Which of 8 crystals that contain platinum has a density of 16.5 g/cm³, within 0.3 g/cm³? The density is calculated with LDA in SIESTA, one candidate at a time.

Each candidate's mean atomic mass is known beforehand and listed below.

| candidate | structure | mean atomic mass (u) |
|---|---|---|
| Ni2PdPtGe4 | Pm | 89 |
| PtSi | NiAs type | 112 |
| Al2Ni2CuPt | P-4m2 | 72 |
| CdNiPt2 | C2/m | 140 |
| VPt | Pmma | 123 |
| Co2PtSi6 | Immm | 53 |
| Co2PtIrSi4 | Pm | 77 |
| Co2Pt2SiGe3 | Pm | 94 |

Among crystals that contain platinum, those with a higher mean atomic mass have mostly had a higher density in earlier results, and the choice of candidates follows this.

The first candidate is Co2PtIrSi4, with a density of 10.1 g/cm³.

Since the value is too low, the search moves to a higher mean atomic mass: CdNiPt2 (140 u), giving 16.3 g/cm³.

With the result inside the tolerance of the target, this crystal is the one sought. The search took two runs.